## Finding the biaxial strain in the (0001) plane at which Hf3CN2 (P-3m1) reaches a target in-plane stress

The in-plane stress of Hf3CN2 (P-3m1) depends on the biaxial strain in the (0001) plane. Using PBE in CP2K 2026.2, we search for the setting that brings it to -4.534 GPa, within 0.900 GPa. Each run must use one of the following settings: -1.6, -0.8, +0.8 and +1.6 %.

We begin at +0.8 % and obtain 4.241 GPa.

The value obtained so far is too high. Since more stretching needs more tensile stress, the next run uses -0.8 %, which gives -4.437 GPa.

This agrees with the target of -4.534 GPa within the tolerance, which concludes the search after two runs.